### Selecting from films that contain cadmium by ionisation energy

Among 9 films that contain cadmium, we seek an ionisation energy of 6.042 eV, allowing a deviation of 0.080 eV. Calculations with PBE in the unnamed code proceed one candidate at a time. The starting point is the mean nearest-neighbour distance of each candidate, which earlier calculations supply as follows.

```
candidate,crystal structure,film,mean nearest-neighbour distance (Å)
CdSO4(100),Pmn2_1,16.4 Å,1.6215
CdSnTe3(11-20),R3m,4.4 Å,2.8611
CdTe(110),zinc blende,14.0 Å,2.8250
ZnCd3O4(010),C2/m,6.6 Å,2.1046
CdPbTeS(11-20),R3m,8.5 Å,2.6066
V2Cd2O7(110),C2/m,16.6 Å,1.8143
CdHgTeSe(11-20),P3m1,11.4 Å,2.7057
CdS(11-20),wurtzite,8.4 Å,2.5002
Cd2Hg3Te3Se2(010),Cm,9.2 Å,2.7008
```

The choice of the next candidate follows a trend seen in earlier results for films that contain cadmium: a larger mean nearest-neighbour distance mostly comes with a lower ionisation energy. We begin with V2Cd2O7(110), which gives 7.156 eV. Since the result exceeds the target, the next candidate has a larger mean nearest-neighbour distance. We take CdS(11-20) (2.5002 Å) and find 6.130 eV. A straight line through the last two results puts the target at a mean nearest-neighbour distance of about 2.5590 Å. Among the remaining candidates, CdPbTeS(11-20) comes nearest (2.6066 Å), and it gives 5.279 eV. After three runs, the search ends without a match. The results so far, together with the rule that guides the search, place the wanted crystal at a mean nearest-neighbour distance between 2.5002 Å and 2.6066 Å, but none of the untried candidates falls in that range. The closest result belongs to CdS(11-20), at 6.130 eV.